# Which pressure gives Si2GeSnO8 (Pm) the mean nearest-neighbour distance I wanted

At what pressure does Si2GeSnO8 (Pm) reach a mean nearest-neighbour distance of 1.832 Å, within 0.001 Å? I worked it out with PBE calculations in VASP 6.6.1. I can only run the calculations at 0, 2.5, 5 and 7.5 GPa, so the answer has to come from one of those settings.

At 0 GPa the first calculation gives 1.851 Å. The current value is too high. I went to 5 GPa because pressure usually brings the atoms closer together, and that run returned 1.837 Å. Fitting a straight line to the last two points puts the target near 6.8 GPa, so I ran the closest available setting, 7.5 GPa, and got 1.831 Å. This is close enough to 1.832 Å, so no further runs were needed.